The goal is a crystal with a substitution energy of -0.812 eV. A deviation of up to 0.100 eV is accepted. There are 11 arsenic-doped crystals to choose from. We calculate them one by one with r2SCAN in VASP 6.6.1. Earlier calculations give the distance to the site's neighbours of each candidate. The table lists these values.

```json
[
  {"candidate": "Zn3SeS2", "crystal structure": "P3m1", "defect": "As-doped, cell of 24 atoms", "mean distance to neighbours (Å)": 2.3940},
  {"candidate": "Al5Mo", "crystal structure": "R-3c", "defect": "As-doped, cell of 48 atoms", "mean distance to neighbours (Å)": 2.7959},
  {"candidate": "BaLaAuSi3", "crystal structure": "Amm2", "defect": "As-doped, cell of 24 atoms", "mean distance to neighbours (Å)": 2.6275},
  {"candidate": "CaPd2Ge2", "crystal structure": "I4/mmm", "defect": "As-doped, cell of 25 atoms", "mean distance to neighbours (Å)": 2.5415},
  {"candidate": "MoSiC2", "crystal structure": "P6_3mc", "defect": "As-doped, cell of 32 atoms", "mean distance to neighbours (Å)": 2.4592},
  {"candidate": "Nb3Sn", "crystal structure": "Pm-3n", "defect": "As-doped, cell of 32 atoms", "mean distance to neighbours (Å)": 2.8766},
  {"candidate": "TiRuTe", "crystal structure": "half-Heusler", "defect": "As-doped, cell of 24 atoms", "mean distance to neighbours (Å)": 2.5938},
  {"candidate": "Si2Ge5Sn", "crystal structure": "P3m1", "defect": "As-doped, cell of 32 atoms", "mean distance to neighbours (Å)": 2.5086},
  {"candidate": "Hf2Ge", "crystal structure": "I4/mcm", "defect": "As-doped, cell of 24 atoms", "mean distance to neighbours (Å)": 2.7875},
  {"candidate": "Zn3Al2S6", "crystal structure": "R3", "defect": "As-doped, cell of 33 atoms", "mean distance to neighbours (Å)": 2.3419},
  {"candidate": "MoN", "crystal structure": "P6_3mc", "defect": "As-doped, cell of 48 atoms", "mean distance to neighbours (Å)": 2.2542}
]
```

In earlier results for arsenic-doped crystals, the distance to the site's neighbours and the substitution energy mostly move in opposite directions. A larger distance to the site's neighbours thus points to a lower substitution energy. This guides the choice.

For As-doped MoN, the first candidate, the substitution energy is 4.636 eV. This lies above the target. We therefore try As-doped Nb3Sn, whose distance to the site's neighbours is larger, at 2.8766 Å. Its result is -0.798 eV. This is the crystal that was looked for. The search took two runs.